### A search over biaxial strain in the (0001) plane for a target minimum optical phonon frequency in MgNi2O3 (P-3m1)

The question is at which biaxial strain in the (0001) plane the minimum optical phonon frequency of MgNi2O3 (P-3m1) reaches 164.01 cm⁻¹, within 0.50 cm⁻¹. We answer it with PET-OMat-S calculations in UPET 0.3.1. In this protocol, the allowed settings are fixed to -3, -2, -1 and 0 %. Intermediate settings cannot be run.

At 0 %, the first calculation gives 157.93 cm⁻¹.

The first run used a setting at one end of the available range, and its result came out too low. Only settings on one side are left to try, so the next run uses −2 %. It gives 164.02 cm⁻¹. This lies within the tolerance around the target of 164.01 cm⁻¹, so the search ends after two runs.